Which of 8 films that contain aluminium has an ionisation energy of 4.592 eV, within 0.040 eV? The ionisation energy is calculated for one candidate at a time with r2SCAN in the unnamed plane-wave code.

For each candidate, earlier calculations provide the band gap:

| candidate | crystal structure | film | band gap (eV) |
|---|---|---|---|
| Al4GaAsP4(11-20) | R3m | 7.8 Å | 1.657 |
| ScAlIn2N4(010) | Cm | 5.1 Å | 1.223 |
| AlGa2In2Sb5(11-20) | R3m | 9.0 Å | 0.963 |
| AlGaIn2P4(010) | Cm | 10.1 Å | 1.397 |
| YSc3Al2In3N9(010) | – | 7 Å, Al at the surface | 1.202 |
| AlGa2SbP2(010) | – | 12 Å, Sb at the surface | 0.490 |
| AlSiP3(001) | Pnma | 6.1 Å | 1.424 |
| Sc4AlInN6(010) | C2/m | 9.4 Å | 1.345 |

Among films that contain aluminium, a larger band gap has mostly gone with a higher ionisation energy in earlier results, and the search uses this as a guide. The first candidate is ScAlIn2N4(010), with an ionisation energy of 4.940 eV. Since the result is too high, the next candidate has a smaller band gap. AlGa2In2Sb5(11-20), with 0.963 eV, gives 4.845 eV. Too high. Moving to a smaller band gap, the next choice is AlGa2SbP2(010) (0.490 eV), which yields 4.616 eV. That is close enough to 4.592 eV, so the search stops after three runs.